## Searching crystals that contain sodium for a target maximum zone-centre phonon frequency without LO shift

This search goes through 13 crystals that contain sodium one at a time, calculating the maximum zone-centre phonon frequency without LO shift with PBEsol in GPAW, until one reaches 387 cm⁻¹ within 50 cm⁻¹. From earlier calculations, the candidates have the following mean nearest-neighbour distances:

<table>
<tr><th>candidate</th><th>structure</th><th>mean nearest-neighbour distance (Å)</th></tr>
<tr><td>K2NaBiF6</td><td>P4/mmm</td><td>2.332</td></tr>
<tr><td>Na3As</td><td>Fm-3m</td><td>3.071</td></tr>
<tr><td>KNa2Sb</td><td>Heusler</td><td>3.323</td></tr>
<tr><td>Na2MgSe2</td><td>Ibam</td><td>2.686</td></tr>
<tr><td>Cs2NaInF6</td><td>Fm-3m</td><td>2.327</td></tr>
<tr><td>CsNaGeH6</td><td>F-43m</td><td>1.916</td></tr>
<tr><td>NaGa4</td><td>I4/mmm</td><td>2.687</td></tr>
<tr><td>NaHg2Bi</td><td>Heusler</td><td>3.209</td></tr>
<tr><td>CsNaF2</td><td>P4/mmm</td><td>2.771</td></tr>
<tr><td>NaAlTe2</td><td>I-42d</td><td>2.737</td></tr>
<tr><td>Na6SeS2</td><td>I4/mmm</td><td>2.842</td></tr>
<tr><td>NaCrS2</td><td>R-3m</td><td>2.506</td></tr>
<tr><td>NaNO2</td><td>Imm2</td><td>1.562</td></tr>
</table>

The choice is guided by earlier results for crystals that contain sodium: in these, a larger mean nearest-neighbour distance usually comes with a lower maximum zone-centre phonon frequency without LO shift.

First up is Na3As: its maximum zone-centre phonon frequency without LO shift comes out at 180 cm⁻¹. That is too low, so next is a crystal with a smaller mean nearest-neighbour distance: CsNaF2, at 2.771 Å. It gives 253 cm⁻¹. A linear estimate from the last two points suggests a mean nearest-neighbour distance near 2.220 Å. The closest remaining candidate is Cs2NaInF6, at 2.327 Å, giving 474 cm⁻¹. The last two results, taken on a straight line, point to a mean nearest-neighbour distance near 2.502 Å. Next is NaCrS2, closest at 2.506 Å. It gives 322 cm⁻¹. Linearly, the target should lie at a mean nearest-neighbour distance of about 2.429 Å. The nearest remaining crystal is K2NaBiF6 (2.332 Å), which gives 437 cm⁻¹. That identifies the crystal sought, and no further candidates are needed.